### Locating the biaxial strain in the (001) plane that yields a desired mean nearest-neighbour distance for Si3Ge2SnN8 (C2)

For Si3Ge2SnN8 (C2), we vary the biaxial strain in the (001) plane until the mean nearest-neighbour distance matches 1.7607 Å to within 0.0010 Å, calculated with PBEsol in VASP. No setting other than -2, -1, 0, +1 and +2 % can be sampled.

Starting from 0 %, the calculation gives 1.7719 Å. The value obtained so far is too high. It is known that stretching a crystal usually moves its atoms apart, so the search moves to −2 % and obtains 1.7581 Å. The runs at −2 % and 0 % enclose the target. An intermediate run at −1 % returns 1.7649 Å. The target of 1.7607 Å lies between the results for the neighbouring settings −2 % and −1 %, but neither is within the tolerance. The closest is −2 %, with 1.7581 Å. Linear interpolation between the two places the target at about −1.6 %.